A crystal with a chosen minimum direct gap among crystals that contain germanium

Finding which of the 14 crystals that contain germanium has a minimum direct gap of 6.618 eV, within 0.200 eV, meant calculating the candidates one after the other, which I did with HSE06 in VASP. For the structures, I took the ones previously relaxed with PBE. I started from the known mean atomic mass of each candidate, listed in the table below.

| candidate | mean atomic mass (u) |
|---|---|
| GeBi2Te3Se (Imm2) | 136.1 |
| Ge3SnO8 (Pmmm) | 38.7 |
| SiGeO4 (P-42_1m) | 27.5 |
| GeSnC14 (P-4m2) | 22.5 |
| Si11Ge (Pmm2) | 31.8 |
| Zr2GeSnO8 (I-42m) | 41.8 |
| Cs2Ge2I3Br3 (Pmmm) | 103.1 |
| SiGe15 (P3m1) | 69.8 |
| GeC2O6 (C2) | 21.4 |
| Sc2GeTe2Se2 (Imm2) | 82.2 |
| TiGeO3 (Amm2) | 33.7 |
| Si3Ge5 (P3m1) | 55.9 |
| Si5GeSn2 (Cmm2) | 56.3 |
| Mg2GeSe3 (P-3m1) | 59.7 |

Earlier results for crystals that contain germanium show that those with a higher mean atomic mass mostly have a smaller minimum direct gap, and I used this to guide the choice.

For GeBi2Te3Se, the first one I calculated, the result was 0.267 eV.

That is too low, so next I took a crystal with a lower mean atomic mass: GeSnC14, whose mean atomic mass is 22.5 u. It gave 2.903 eV.

Since the result was below the target, I moved to GeC2O6, with a lower mean atomic mass of 21.4 u, and got 6.629 eV.

That makes this crystal the one being looked for, and the search stops here.